## Selection from crystals that contain germanium by maximum zone-centre phonon frequency without LO shift

Among 15 crystals that contain germanium, a maximum zone-centre phonon frequency without LO shift of 152.84 cm⁻¹ (tolerance 30.00 cm⁻¹) is sought. Each candidate is calculated in turn with MACE-MPA-0 using MACE 0.3.16. The mean nearest-neighbour distance of each candidate is known from previous calculations:

\begin{tabular}{lr}
\hline
candidate & mean nearest-neighbour distance (Å) \\
\hline
W2MoSi4Ge2 (Cm) & 2.62 \\
Ru2GeO (P-6m2) & 2.38 \\
Si3Ge2Sn2C3 (P3m1) & 2.09 \\
CoPd3SiGe3 (Pm) & 2.43 \\
Ti2Mo2SiGe (P4mm) & 2.59 \\
Ge7Pb (I-42m) & 2.51 \\
ZnGeN2 (R-3m) & 2.12 \\
Ge5Pb (P3m1) & 2.52 \\
VPd4Ge (P-6m2) & 2.58 \\
Si3GeC2 (I-4m2) & 1.99 \\
HfSiGe2O8 (Pm) & 1.88 \\
ZnSi2GeN4 (I-4) & 1.87 \\
W3Si5Ge (Fmm2) & 2.60 \\
GeSn3Pb4 (Cm) & 2.81 \\
Ge3N4 (P6\_3/m) & 1.85 \\
\hline
\end{tabular}

For crystals that contain germanium, previous results link a larger mean nearest-neighbour distance to a lower maximum zone-centre phonon frequency without LO shift in most cases, which informs the next choice.

Run 1 is Si3Ge2Sn2C3. Its maximum zone-centre phonon frequency without LO shift is 662.51 cm⁻¹.

Since the value is above the target, a candidate with a larger mean nearest-neighbour distance follows: GeSn3Pb4, at 2.81 Å. Result: 167.57 cm⁻¹.

This is the crystal sought, and the search ends.